**Finding the right biaxial strain in the (0001) plane for a chosen minimum direct gap in GaInS2 (P-6m2)**

At which biaxial strain in the (0001) plane does the minimum direct gap of GaInS2 (P-6m2) reach 0.770 eV, within 0.040 eV? Calculations with PBE+D3(BJ) in GPAW can answer this. Runs were possible at a fixed set of settings only. These were 0, +1.5, +3 and +4.5 %.

The search begins at 0 %, with a result of 1.035 eV. The first run sat at one end of the range of settings, and its value was too high. That leaves only settings on one side. The next run uses +1.5 %. It gives 0.756 eV. That is within the tolerance, and the search ends. Exactly 0.770 eV would lie near +1.42 %, if we interpolate between the runs.